Which biaxial strain in the (110) plane gives HfTiNbN3 (I4mm) a volume per atom of 11.417 Å³, within 0.040 Å³? To find out, we ran PET-OMat-S calculations in UPET at several settings. The available settings for this search are -1.5, 0, +1.5 and +3 %, so the answer has to be taken from these alone.

At 0 %, the starting point, the result is 10.916 Å³.

With the value too low, the choice of the next setting follows from the fact that stretching a crystal usually gives it more volume. Accordingly, +3 % is tried next, and it yields 11.442 Å³.

The result is close enough to the target of 11.417 Å³, and the search stops after two runs.